## Band gap across crystals that contain gallium: a screening study

Using HSE06 in VASP, candidates from 11 crystals that contain gallium are calculated one after another to find a band gap of 1.983 eV, within 0.200 eV. The crystal structures had been relaxed with r2SCAN before these calculations.

Already known for all candidates, the mean atomic mass is listed below.

| candidate | mean atomic mass (u) |
|---|---|
| GaInCdO4 (R3m) | 51.6 |
| GaIn2As2P (I-4m2) | 80.0 |
| Al2GaIn2Sb3As2 (Pm) | 86.8 |
| AlGa4In3N8 (Pm) | 47.6 |
| Ga2TeSe2 (I4_1md) | 85.0 |
| AlGaO3 (R3c) | 28.9 |
| GaAl3N4 (R-3m) | 25.8 |
| GaSnCl5 (Immm) | 52.2 |
| Ga2InSb2As (I-4m2) | 95.5 |
| Ga4AsN3 (P3m1) | 49.5 |
| GaIn4Sb3P2 (Cm) | 95.6 |

Earlier results for crystals that contain gallium show that those with a higher mean atomic mass mostly have a smaller band gap, and this guides the choice. For Ga4AsN3, the first candidate, the band gap comes out as 0.000 eV. Too low. Next comes GaAl3N4, whose mean atomic mass is lower, at 25.8 u, and its result is 4.554 eV. This is too high, so a crystal with a higher mean atomic mass is next: AlGa4In3N8, with 47.6 u. It gives 1.927 eV. Here the search stops, since this crystal meets the target within the tolerance.